Searching films that contain copper for a target electron affinity

Which of 11 films that contain copper has an electron affinity of 3.5 eV, within 0.1 eV? The electron affinity is determined for one candidate at a time with the unnamed code using HSE06. Before these calculations, all structures were relaxed using PBEsol. The table below lists the band gap of each candidate, taken from earlier calculations.

| candidate | crystal structure | film | band gap (eV) |
|---|---|---|---|
| Cu4SeO(110) | P-43m | 9.9 Å | 0.683 |
| GaCuSe2(110) | I-42d | 17.7 Å | 1.811 |
| LiCuBrCl(11-20) | P3m1 | 7.8 Å | 4.112 |
| Ba2CuP2O8(001) | – | 13 Å, O at the surface | 3.671 |
| GaCuO2(100) | Pna2_1 | 13.3 Å | 1.032 |
| Cu2O(111) | Pn-3m | 9.8 Å | 1.894 |
| Ba2CuP2S2O6(001) | – | 13 Å, S at the surface | 1.349 |
| Ba2Cu2O3(100) | – | 13 Å, Ba at the surface | 3.270 |
| BaSrCu2O3(100) | – | 13 Å, Sr at the surface | 3.165 |
| BaCaCu2O3(100) | – | 13 Å, Ca at the surface | 3.050 |
| CuCl(110) | zinc blende | 11.2 Å | 3.100 |

Among films that contain copper, earlier results indicate that a larger band gap mostly goes together with a smaller electron affinity, which served as a guide in selecting the next candidate.

The first calculation, for Ba2Cu2O3(100), returns 1.2 eV.

Too low a result leads next to Ba2CuP2S2O6(001), whose band gap of 1.349 eV is smaller, and the calculation gives 5.8 eV.

Because the last value is too high, BaSrCu2O3(100) is chosen next for its larger band gap of 3.165 eV, yielding 1.7 eV.

Since the target is undershot, the next candidate is GaCuSe2(110), whose band gap is smaller at 1.811 eV, and it returns 3.9 eV.

A straight line through the last two results puts the target at a band gap of about 2.057 eV. Of the remaining candidates, Cu2O(111) comes nearest with 1.894 eV, and it gives 3.6 eV.

As this result meets the target within the tolerance, this crystal is the one being looked for, and the search was complete after five runs.